You wanted to know which of the 9 crystals of four elements has an effective hole mass of 1.17 mₑ, within 0.04 mₑ. Since the effective hole mass has to be calculated for one candidate at a time, I ran them one after another with r2SCAN in GPAW 26.7.0. The geometries come from an earlier relaxation with LDA, not from these calculations.

Each candidate's band gap was already available from earlier calculations, and the table below lists them.

```json
[
  {"candidate": "CsKH2F4 (I422)", "band gap (eV)": 7.41},
  {"candidate": "Ga5InAs3P3 (P3m1)", "band gap (eV)": 0.68},
  {"candidate": "B3AsPN (P3m1)", "band gap (eV)": 0.44},
  {"candidate": "InCdS2Cl (P2/m)", "band gap (eV)": 1.23},
  {"candidate": "Ga4Sb2AsP (I-4)", "band gap (eV)": 1.20},
  {"candidate": "LuAlGa2S6 (R3)", "band gap (eV)": 1.50},
  {"candidate": "ScCdS2Cl (P2/m)", "band gap (eV)": 1.22},
  {"candidate": "RbKIBr (R3m)", "band gap (eV)": 4.66},
  {"candidate": "Al2In2As3P (Pm)", "band gap (eV)": 1.34}
]
```

The choice was guided by earlier results for crystals of four elements, where those with a larger band gap mostly also have a larger effective hole mass.

1. The search began with ScCdS2Cl, at 1.09 mₑ.
2. That is too low, so next I took a crystal with a larger band gap: LuAlGa2S6, whose band gap is 1.50 eV. It gave 1.12 mₑ.
3. This was too low, which called for a larger band gap. I chose RbKIBr at 4.66 eV, and the result was 1.24 mₑ.

We have now finished three runs without finding a suitable crystal. Taken together, the search rule and the results suggest a band gap somewhere between 1.50 eV and 4.66 eV, with 1.17 mₑ as the value we were after, but there is no candidate left to try in that range. For reference, the closest value came from LuAlGa2S6, which gave 1.12 mₑ.